The question is which of 12 crystals that contain gallium has a formation energy of -0.22 eV/atom, within 0.01 eV/atom. The formation energy is calculated for one candidate at a time with vdW-DF-C09 in SIESTA. Already known for all candidates, the mean atomic mass is listed below.

| candidate | mean atomic mass (u) |
|---|---|
| Ga2In2AsN3 (R3m) | 60.8 |
| GaIn4As5 (I-4) | 90.4 |
| GaIn4Sb5 (I-4) | 113.8 |
| GaIn3Sb2As2 (R3m) | 100.9 |
| GaSb (rock salt) | 95.7 |
| GaInAg7Au (Pm) | 113.7 |
| GaB3SbN3 (Pmm2) | 33.2 |
| GaBAs2 (R3m) | 57.6 |
| YGaO3 (cubic perovskite) | 41.3 |
| GaSbCl (P-3m1) | 75.6 |
| Ga6AsP5 (P3m1) | 54.0 |
| GaIn3SbP3 (Pm) | 78.6 |

The choice draws on earlier results for crystals that contain gallium: those with a higher mean atomic mass mostly show a higher formation energy.

First in line is GaB3SbN3, whose formation energy is -0.26 eV/atom. Too low. Next comes YGaO3, whose mean atomic mass is higher, at 41.3 u, and its result is -2.82 eV/atom. With YGaO3, the result moves away from the target, so the mean atomic mass cannot be all that matters. The search proceeds. With the result too low, GaIn4Sb5 is chosen for its higher mean atomic mass of 113.8 u. It yields -0.06 eV/atom. From a linear estimate through the last two results, the target lies near a mean atomic mass of 109.6 u. The closest remaining candidate is GaInAg7Au, at 113.7 u, which gives 0.00 eV/atom. Contrary to expectation, the value for GaInAg7Au is further from the target, showing that the mean atomic mass is not the only factor. The search continues from here. Since the result is above the target, the next candidate has a lower mean atomic mass. The choice is GaIn3Sb2As2 (100.9 u), which gives -0.11 eV/atom. Linear estimation from the last two results suggests a mean atomic mass of about 88.1 u. With 90.4 u, GaIn4As5 is the nearest candidate left. It yields -0.22 eV/atom. That value lies close enough to -0.22 eV/atom, and this crystal ends the search after six runs.